## Crystals of four elements: picking a crystal by its Debye temperature

Among 14 crystals of four elements, you look for a Debye temperature of 547 K, with a tolerance of 20 K. The calculations run one by one in UPET with PET-OMAD-S. Earlier calculations give the volume per atom for every candidate. We collect these values in the following table.

| candidate | volume per atom (Å³) |
|---|---|
| Ga5BP2N4 (P3m1) | 12.70 |
| MgZn3W4N8 (C2/m) | 9.76 |
| ScSnSe2I (I-4m2) | 32.36 |
| Al3Ga2BP6 (P3m1) | 18.84 |
| Al4Sb2AsP (Pmm2) | 25.14 |
| WMoSi2Ge2 (P4mm) | 14.08 |
| NbWMoSi6 (Fmm2) | 13.68 |
| ZnH4SN2 (P2_1) | 9.92 |
| Sc3Al2GaN6 (R3) | 12.42 |
| Ta2W2Si5Ge3 (Pm) | 14.43 |
| ScAl2InN4 (R3m) | 10.08 |
| SrCa2BiN (P4/mmm) | 24.41 |
| TiMoCN (P3m1) | 10.00 |
| Zr2HfNbN4 (P-6m2) | 11.28 |

Among crystals of four elements, those with a larger volume per atom mostly have a lower Debye temperature in earlier results, and this guides our choice.

1. The first candidate is TiMoCN, and its Debye temperature comes out as 722 K.
2. The result lies above the target. You move to a larger volume per atom and pick Al3Ga2BP6 (18.84 Å³), which yields 474 K.
3. Joining the last two results by a straight line, you expect the target at a volume per atom of about 16.24 Å³. You pick Ta2W2Si5Ge3, at 14.43 Å³, and get 485 K.
4. The value is too low. Next is Zr2HfNbN4, whose volume per atom of 11.28 Å³ is smaller, and the result is 574 K.
5. A linear estimate from the last two results points to a volume per atom near 12.24 Å³. The closest remaining candidate is Sc3Al2GaN6 (12.42 Å³), which yields 590 K.
6. The result for Sc3Al2GaN6 moves away from the target, against the rule of thumb, so the volume per atom is not all that counts. The search continues. To bring the value down, you take WMoSi2Ge2, with a larger volume per atom (14.08 Å³), and obtain 537 K.

That matches the target of 547 K, and the search ends after six runs.